### The formation energy of crystals of space group Immm and the search for a set value

Among 9 crystals of space group Immm, we look for a formation energy of −1.65 eV/atom. A deviation of up to 0.07 eV/atom is accepted. Candidates are calculated one by one with r2SCAN, using VASP. The table lists the mean nearest-neighbour distance for each candidate. These values come from earlier calculations.

```
candidate  mean nearest-neighbour distance (Å)
YSc2N3                                   2.275
HgPb2Se3                                 2.936
Ti3CN2                                   2.124
HgPb2Te3                                 3.149
Sr2PdS3                                  2.573
HgPb2S3                                  2.818
Sr3LaBi2                                 3.443
HfNb3O8                                  2.022
Zr4TiN5                                  2.240
```

In crystals of space group Immm, mean nearest-neighbour distance and formation energy mostly rise together: a larger mean nearest-neighbour distance goes with a higher formation energy. Earlier results show this, and we use it here. The search begins with HgPb2S3, which gives −0.45 eV/atom. The result is above the target. Next: a crystal with a smaller mean nearest-neighbour distance, namely Ti3CN2 (2.124 Å). Result: −1.70 eV/atom. The result is within the tolerance of the target. We have found the crystal.